**Which share of Ca replaced by Mg puts the longitudinal speed of sound of CaCN2 (R-3m) where I want it**

Target for CaCN2 (R-3m): a longitudinal speed of sound of 6.55 km/s, within 0.05 km/s. I change the share of Ca replaced by Mg and calculate each setting with PBEsol in VASP 6.6.1. My runs have to be done at one of 0, 33.3, 66.7 and 100 %.

I started at 33.3 % and got 6.89 km/s. That is too high, and one run does not tell me which way to go, so I made a second run at 66.7 %. It gives 7.26 km/s. Drawing a straight line through the last two points puts the target near 3 %. At 0 %, the nearest available, the result is 6.57 km/s. That matches 6.55 km/s within tolerance. Done.